The question is which of 16 crystals that contain magnesium has a band gap of 2.08 eV, within 0.10 eV. The band gap is calculated with LDA in SIESTA, one candidate at a time.

The mean nearest-neighbour distance of every candidate is available from previous calculations, listed below.

```
candidate,structure,mean nearest-neighbour distance (Å)
MgZnO2,Cm,1.949
MgAg,P3m1,2.844
MgSiI2O2,Pmm2,2.169
MgIn2O4,spinel,2.069
Mg3Ga2Cl2O5,I4/mmm,2.122
MgZn3O4,P4/mmm,2.091
MgCdHg3S5,Imm2,2.488
MgZn2S3,R3m,2.333
Ca3MgSe4,Imm2,2.749
MgZn2In2O6,R3m,1.989
Mg2SnSe2O2,Cm,2.126
MgScAg2,Heusler,2.842
MgPbSe2,P-6m2,2.645
Mg2BiBr,R3m,2.780
Rb2Mg5Sn3,I4/mmm,3.073
MgCN2,P6_3/mmc,1.474
```

Among crystals that contain magnesium, a larger mean nearest-neighbour distance has mostly gone together with a smaller band gap in earlier results, and we can use that to pick candidates.

1. Starting with MgCN2, the result is 3.29 eV.
2. The result is above the target, so I moved to a crystal with a larger mean nearest-neighbour distance, namely MgZn2In2O6 (1.989 Å). That gives 0.57 eV.
3. Too low. A smaller mean nearest-neighbour distance should help, so MgZnO2 is next, with a mean nearest-neighbour distance of 1.949 Å, and it gives 2.07 eV.

So this crystal is the one, found after three runs.